Which of these 9 point defects in crystals that contain hafnium reaches a change in volume per atom of 5.6 % (within 0.2 %)? We check one candidate after another with GFN1-xTB calculations in tblite 0.8.0.

From previous calculations, we already know the distance to the site's neighbours of every candidate. They are listed below.

```
candidate	crystal structure	defect	mean distance to neighbours (Å)
HfTi3CN3	R3m	Bi-doped, cell of 32 atoms	2.33
HfTi3N4	R-3m	Bi-doped, cell of 32 atoms	2.34
HfTi4N4	I4/m	Bi-doped, cell of 36 atoms	2.29
HfTi5N6	C2/m	O-doped, cell of 24 atoms	2.15
HfTi6N7	I4/mmm	14.3% S	2.65
HfTi4CN4	R3m	8.33% Se	2.46
HfTi7N8	C2/m	6.25% O	2.15
HfTi3C3N	R3m	Bi-doped, cell of 32 atoms	2.34
HfTi4N5	R-3m	20% C	2.11
```

Earlier results for point defects in crystals that contain hafnium show that those with a larger distance to the site's neighbours mostly have a larger change in volume per atom. We use that to pick the next candidate. Our first calculation is for HfTi4N5 with 20% C. The result is 1.8 %. That is too low, so we pick a crystal with a larger distance to the site's neighbours next: Bi-doped HfTi4N4, whose distance to the site's neighbours is 2.29 Å. It gives 2.4 %. To bring the value up, we choose a crystal with a larger distance to the site's neighbours, namely HfTi4CN4 with 8.33% Se (2.46 Å). The result is 5.6 %. The result falls inside the tolerance, so this crystal is the one we were after.